## Searching among crystals of space group P-3m1 for a chosen minimum direct gap

This search covers 10 crystals of space group P-3m1. The aim is a minimum direct gap of 5.34 eV, within 0.20 eV, calculated with r2SCANh in VASP, one crystal after another. Before these calculations, another method, PBEsol, relaxes the crystal structures.

We already have the mean atomic mass of each candidate, listed here:

| candidate | mean atomic mass (u) |
|---|---|
| CaZn2N2 | 40 |
| SrCd2As2 | 92 |
| BaCaLi2Bi2 | 102 |
| BaCd2P2 | 85 |
| BaCaLi2As2 | 57 |
| Y2O3 | 45 |
| CaZn2As2 | 64 |
| CaZn2P2 | 47 |
| BaCaLi2Sb2 | 72 |
| BaMg2P2 | 50 |

The choice follows a trend from earlier results: in crystals of space group P-3m1, the mean atomic mass and minimum direct gap mostly move in opposite directions, so a higher mean atomic mass points to a smaller minimum direct gap.

Starting candidate BaCaLi2Bi2. Result: 1.37 eV. Below target, so a lower mean atomic mass is next: BaCaLi2As2 (57 u) gives 1.75 eV. Too low. We pick Y2O3 with a lower mean atomic mass of 45 u and obtain 6.13 eV. From the last two results, a straight line places the target at a mean atomic mass of about 47 u. CaZn2P2, with 47 u, lies closest and yields 2.08 eV. The search ends with no match after four runs. Judging by the results and the guiding rule, the wanted mean atomic mass lies between 45 u and 47 u, but the untried candidates offer nothing there. The best result remains 6.13 eV for Y2O3.